This study addressed the share of Sn replaced by Hf required for an ionisation energy of 6.593 eV in Sn2SeS3 (single layer), within 0.010 eV. The ionisation energy was calculated with rev-vdW-DF2 using CP2K. The geometries were taken from an earlier relaxation with r2SCAN. Only the settings 0, 25, 75 and 100 % were available for the calculations.

A first calculation was performed at 0 % and yielded 6.626 eV. With the first result too high at an end of the available range, all remaining candidates lay on a single side. 75 % was tried next and gave 6.445 eV.

A straight line through the last two runs reached the target at about 14 %. The nearest available setting, 25 %, gave 6.595 eV. With this value within the tolerance, the search ended.